Let me now determine at which strain along [010] under uniaxial stress the volume per atom of ScNbPb2O6 (Pmm2) equals 13.30 Å³ to within 0.01 Å³. I calculate it with LDA, running SIESTA 5.4.2. My calculations are limited to the following settings: -1.6, -0.8, 0, +0.8 and +1.6 %.

I begin at 0 %, which gives 13.20 Å³. So far the result is too low, and I know that stretching a crystal usually gives it more volume. That points me to +0.8 %. It gives 13.25 Å³.

Drawing a straight line through the last two results, I expect the target near +1.60 %. I take the closest available setting, +1.6 %, and get 13.30 Å³. That is within the tolerance, so I stop here.

The next table gathers the runs described so far, listed in the order I ran them.

```
strain (%),volume per atom (Å³)
0,13.20
0.8,13.25
1.6,13.30
```